The question here is the strain along [001] under uniaxial stress at which Co2Ni3Cu2 (Cm) attains a transverse strain of -0.53 %, within 0.06 %, and it is answered by calculations with PBEsol in the unnamed code. Runs could be performed at -1.6, -0.8, +0.8 and +1.6 % and at no other settings.

Starting at +0.8 %, the value obtained is -0.28 %.

The value so far was too high. Since a crystal that is stretched in one direction usually shrinks across it, the next run moved to +1.6 %, which gave -0.54 %.

Since this is within the tolerance of the target value, the search was complete after two runs.

For exactly -0.53 %, interpolation between the runs suggests about +1.569 %.